Using PET-OMat-S in UPET 0.3.1, I look for the pressure at which the mean nearest-neighbour distance of AuHg2Bi (F-43m) equals 3.1213 Å, within 0.0050 Å. Runs are available at 0, 1.5, 3 and 6 GPa and at no other setting.

My first run, at 0 GPa, gives 3.1714 Å. The current result is too high. I use the fact that pressure usually brings the atoms closer together to choose the side, and run 3 GPa. The result is 3.1190 Å. This is within the tolerance of the target, so I stop here after two runs.